Which share of Al replaced by Ga gives Zn2Al3InO8 (Cm) a lattice parameter c of 5.5943 Å, within 0.0070 Å, is determined here by calculations with MACE-MPA-0+D3(BJ) in MACE. Runs could be performed at 0, 33.3, 66.7 and 100 % and at no other settings.

The first run, at 0 %, gives 5.5094 Å. With the first run placed at the extreme end of the range and its result too low, the search could only move in one direction. 33.3 % was therefore tried next, giving 5.5663 Å. Going further in the same direction, a run at 66.7 % gives 5.5957 Å. That result is within the tolerance, and no further runs were needed.